The longitudinal speed of sound is to be 3.92 km/s, within 0.10 km/s, for one of 13 crystals that contain gallium. Candidates are calculated singly with PBEsol, using VASP. The candidates are listed below with their mean atomic mass, which is known beforehand.

```
candidate,structure,mean atomic mass (u)
AlGaIn2P4,P3m1,56.3
GaCdAsSe,R3m,84.0
Sr2GaSbO6,Fm-3m,46.3
Al2Ga2SbAs3,P3m1,67.5
Ga3SbP2,I-4m2,65.5
Ga2AgAsSeS,C222_1,72.2
Ga2InSb2As,I-4m2,95.5
Ga4InP5,Cm,54.9
Al2GaN3,I4/mmm,27.6
Ga2CuAuS4,I-4,66.0
GaInBN3,Imm2,39.6
Al2Ga3InN6,R3,38.5
Ga5InP6,Pmm2,54.1
```

Earlier results for crystals that contain gallium show that those with a higher mean atomic mass mostly have a lower longitudinal speed of sound. This guides the choice.

The calculation for Ga4InP5, taken first, gives 5.77 km/s. The value is too high. Moving to a higher mean atomic mass, Ga2AgAsSeS (72.2 u) gives 4.30 km/s. From the last two results, a straight line places the target at about 76.7 u in mean atomic mass. We take GaCdAsSe (84.0 u) and obtain 4.14 km/s. Too high, so Ga2InSb2As is tried next, with its higher mean atomic mass of 95.5 u. Result: 3.98 km/s. Result: Ga2InSb2As gives 3.98 km/s, which meets the target. Four runs were needed in all.